The task is to find which of 14 crystals of space group P-6m2 comes to a bulk modulus of 41 GPa, allowing 9 GPa. The candidates are calculated with PBE in the unnamed plane-wave code, one at a time.

Earlier calculations give the volume per atom for every candidate, as shown in the following table.

| candidate | volume per atom (Å³) |
|---|---|
| LiY6Al | 28.4 |
| Ge3C | 18.0 |
| YGaIn2O6 | 13.6 |
| Nb3CN2 | 11.1 |
| Al4As2S3 | 20.1 |
| NiRu3 | 13.2 |
| Lu2ScAlO6 | 12.5 |
| HfNbN2 | 11.2 |
| ScGaIn2O6 | 12.6 |
| TaWSi2 | 15.6 |
| LuGaIn2O6 | 13.3 |
| ZnCdO2 | 14.1 |
| Ta2Nb3N5 | 10.9 |
| GaInCu2O4 | 12.8 |

For crystals of space group P-6m2, previous calculations suggest that a larger volume per atom usually goes together with a smaller value of the bulk modulus. The search made use of this trend.

The first candidate is TaWSi2, and its bulk modulus comes out as 195 GPa. The result lies above the target, so Al4As2S3 is tried next, as its volume per atom is larger (20.1 Å³). It gives 69 GPa. Since the result is above the target, a crystal with a larger volume per atom is chosen next. This is LiY6Al, whose volume per atom is 28.4 Å³, and it gives 40 GPa. This matches the target of 41 GPa within the tolerance, so the search among the crystals ends here.